# Finding the biaxial strain in the (100) plane that gives ZnCdO2 (P4/mmm) a chosen density

Here we search for the biaxial strain in the (100) plane that brings the density of ZnCdO2 (P4/mmm) to 7.51 g/cm³, to within 0.01 g/cm³. Each trial is a calculation with SCAN in VASP. Only 0, +1.2, +2.4 and +3.6 % are available as settings for the runs, and any answer must be chosen from among them.

At +3.6 %, the starting point of the search, the result is 7.23 g/cm³. Because the current value is too low, we need to push it the other way. Here a basic physical fact helps: stretching a crystal usually lowers its density. Following it, we choose +1.2 % and obtain 7.41 g/cm³.

From a linear estimate based on the latest two runs, the target should be reached at about -0.1 %. We choose 0 % as the nearest setting and obtain 7.51 g/cm³. This is close enough to 7.51 g/cm³ to count as a match, so no further runs are needed. In total we made three runs.